Dependence of the density of Zn3SeS2 (P3m1) on the biaxial strain in the (0001) plane

I looked for the biaxial strain in the (0001) plane at which the density of Zn3SeS2 (P3m1) reaches 4.773 g/cm³, within 0.010 g/cm³, by calculating it with PBE+D3(BJ) in SIESTA. Only -4.5, -3, -1.5 and 0 % can be used as settings.

Starting at 0 %, I obtain 4.484 g/cm³. I found the value to be too low. As stretching a crystal usually lowers its density, the next setting to try was −1.5 %, and it gave 4.573 g/cm³. A linear estimate from the last two points gives about −4.9 %, so I chose the nearest available setting, −4.5 %. This yields 4.769 g/cm³. This falls within the tolerance, which ends the search after three runs.